Screening crystals of space group Immm for a target maximum zone-centre phonon frequency without LO shift

Goal: find one of 12 crystals of space group Immm with a maximum zone-centre phonon frequency without LO shift of 491 cm⁻¹, within 10 cm⁻¹. Candidates are calculated one by one with PET-OMat-S in UPET. Below is the bulk modulus for each candidate. These values come from earlier calculations.

```json
[
  {"candidate": "Ti4NbN5", "bulk modulus (GPa)": 277},
  {"candidate": "Ta6NbC7", "bulk modulus (GPa)": 314},
  {"candidate": "Ti3CN2", "bulk modulus (GPa)": 255},
  {"candidate": "Hf4NbN5", "bulk modulus (GPa)": 261},
  {"candidate": "Hf3CN2", "bulk modulus (GPa)": 248},
  {"candidate": "Pd2Pt4Si2Ge", "bulk modulus (GPa)": 172},
  {"candidate": "Zr4NbN5", "bulk modulus (GPa)": 249},
  {"candidate": "Y4InN5", "bulk modulus (GPa)": 149},
  {"candidate": "VCu2", "bulk modulus (GPa)": 160},
  {"candidate": "Hf2TaC3", "bulk modulus (GPa)": 257},
  {"candidate": "Ni4IrSi10", "bulk modulus (GPa)": 158},
  {"candidate": "Zr2HfN3", "bulk modulus (GPa)": 241}
]
```

In earlier results for crystals of space group Immm, the bulk modulus and the maximum zone-centre phonon frequency without LO shift mostly rise together. A higher bulk modulus points to a higher maximum zone-centre phonon frequency without LO shift. This guides the search.

We start with Zr4NbN5. It gives 505 cm⁻¹. Too high. We pick a candidate with a lower bulk modulus, Hf3CN2 (248 GPa). The result is 603 cm⁻¹. Hf3CN2 goes the wrong way. The bulk modulus alone does not decide the result. We continue. We continue with Pd2Pt4Si2Ge, whose bulk modulus is lower at 172 GPa, because the last result is too high. This yields 390 cm⁻¹. The result is below the target. Next is Zr2HfN3, whose bulk modulus is higher, at 241 GPa. It gives 486 cm⁻¹. The search is complete. This is the crystal it was looking for.